**Search over biaxial strain in the (001) plane for the density of BaYCuAgO5 (P4mm)**

This search looks for the biaxial strain in the (001) plane that gives BaYCuAgO5 (P4mm) a density of 6.28 g/cm³, with a tolerance of 0.01 g/cm³. All runs use PBE in VASP. Runs are available only at -1, -0.5, 0, +0.5 and +1 %.

The run at 0 % comes first and gives 6.31 g/cm³. It is known that stretching a crystal usually lowers its density. The value so far being too high, +1 % was chosen next and gave 6.25 g/cm³. By a straight line through the two latest values, the target lies at about +0.50 %. At +0.5 %, the nearest setting, the result is 6.28 g/cm³. This meets the target of 6.28 g/cm³ within the tolerance, and the search stops after three runs.